# Picking from crystals that contain aluminium by volume per atom

Target volume per atom: 19.688 Å³, within 0.500 Å³. Candidates: 14 crystals that contain aluminium. Calculated one by one, rSCAN, GPAW 26.7.0.

Each candidate's mean atomic mass is already available. Here it is.

| candidate | mean atomic mass (u) |
|---|---|
| Al3As2P (Cmc2_1) | 44 |
| Al2Ni (P-3m1) | 38 |
| AlGaCu2O4 (P-3m1) | 36 |
| ScAlCu2O4 (P-3m1) | 33 |
| LaAlH6 (R-3m) | 21 |
| TiAlWMo (P4mm) | 89 |
| AlP (P6_3/mmc) | 29 |
| AlBN2 (R3m) | 16 |
| ScAl2GaN4 (P3m1) | 28 |
| NbAlRu2 (Heusler) | 81 |
| Al2SbAs (P-4m2) | 63 |
| AlBSbP (P3m1) | 48 |
| Al3P2N (P3m1) | 26 |
| AlInCu2O4 (P-3m1) | 42 |

We pick using a trend seen before in crystals that contain aluminium. Those with a higher mean atomic mass mostly have a larger volume per atom. The trend is not assumed beyond crystals that contain aluminium.

First candidate: LaAlH6. Volume per atom: 9.555 Å³.

Too low a result points to a higher mean atomic mass, and Al2SbAs, at 63 u, is calculated next, yielding 26.016 Å³.

Linear estimate: mean atomic mass near 47 u. Nearest remaining candidate is AlBSbP, at 48 u. Got 19.425 Å³.

This crystal is the one we wanted. Search done after three runs.